The search covers 16 crystals that contain lithium for a band gap of 2.002 eV, within 0.200 eV. Each candidate is run separately with PBE in ABINIT 10.8.3. Earlier calculations already provide the formation energies of the candidates, shown here:

| candidate | structure | formation energy (eV/atom) |
|---|---|---|
| Li4Hf2WMoO12 | C2 | −2.48 |
| Li2PbTeO6 | R3 | −1.25 |
| Li4Ta3NbO12 | R3 | −2.67 |
| Li2AsPSe4 | P1 | −0.54 |
| KLiTa2O6 | Pmm2 | −2.65 |
| K4LiAlF8 | C2/m | −3.03 |
| Li4GeS3O | Cmc2_1 | −1.23 |
| LiScF4 | R-3m | −3.48 |
| Li4H3IO3 | P2_1/m | −1.54 |
| Li8GePbO8 | Amm2 | −1.78 |
| LiCuH2 | P6_3/mmc | −0.02 |
| LiHO | Pmc2_1 | −1.54 |
| Li2YScS4 | C2/m | −1.83 |
| NaLiMg2Pd2H6 | P-3m1 | −0.17 |
| LiBiO2 | R-3m | −1.27 |
| SrLi2Ta2S7 | I4/mmm | −1.14 |

Earlier results for crystals that contain lithium show that a higher formation energy mostly goes with a smaller band gap, which guides the choice.

First candidate: NaLiMg2Pd2H6, with a band gap of 0.000 eV.

The result is too low. Next comes Li4GeS3O, whose formation energy is lower (−1.23 eV/atom). It gives 1.834 eV.

That matches the target of 2.002 eV, so this is the crystal sought, found after two runs.